## How biaxial strain in its plane controls the mean nearest-neighbour distance of MgCdCl4 (single layer)

The task: find the biaxial strain in its plane at which the mean nearest-neighbour distance of MgCdCl4 (single layer) comes to 2.5578 Å, within 0.0008 Å. The runs use PBEsol in SIESTA. Each run must use one of the listed settings. These are -0.75, 0, +0.75 and +1.5 %.

First try: 0 %. This gives 2.5523 Å. We know that stretching a crystal usually moves its atoms apart. The current value is too low. This points to +1.5 % as the next setting. The result is 2.5628 Å. A straight line through the last two runs reaches the target near +0.79 %. The closest available setting is +0.75 %. It gives 2.5573 Å. Close enough. The target of 2.5578 Å is reached, and the search ends after three runs.